# SiO2 (rutile): volume per atom against strain along [110] under uniaxial stress

Target: a volume per atom of 7.93 Å³ for SiO2 (rutile), within 0.01 Å³. The strain along [110] under uniaxial stress is varied in PBEsol runs with the unnamed plane-wave code. Settings are limited to -1.2, 0, +1.2 and +2.4 %.

The first run, at 0 %, gives 7.86 Å³.

The value so far is too low. Since stretching a crystal usually gives it more volume, the next run uses +2.4 %, which gives 8.01 Å³.

Drawing a straight line through the last two results puts the target near +1.1 %. The closest available setting is +1.2 %, which gives 7.93 Å³.

That is close enough to the target of 7.93 Å³, and the search stops after three runs.

The runs described above are listed below in the order they were made.

| strain (%) | volume per atom (Å³) |
|---|---|
| 0 | 7.86 |
| 2.4 | 8.01 |
| 1.2 | 7.93 |